Target: density of HfTe2 (CdI2 type) equal to 8.488 g/cm³, within 0.010 g/cm³. The strain along [0001] under uniaxial stress needed is found from PBE+D3(BJ) calculations in VASP 6.6.1. Runs are possible only at the following settings: -1.2, 0, +1.2 and +2.4 %.

A first run at +1.2 % gives 8.337 g/cm³. Result so far: too low. It is known that stretching a crystal usually lowers its density. Accordingly, 0 % was run next and gave 8.411 g/cm³. By a straight line through the two latest results, the target lies at about −1.2 %. The run at −1.2 %, nearest to it, gives 8.483 g/cm³. The result lies within the tolerance of the target, so the search was ended after three runs.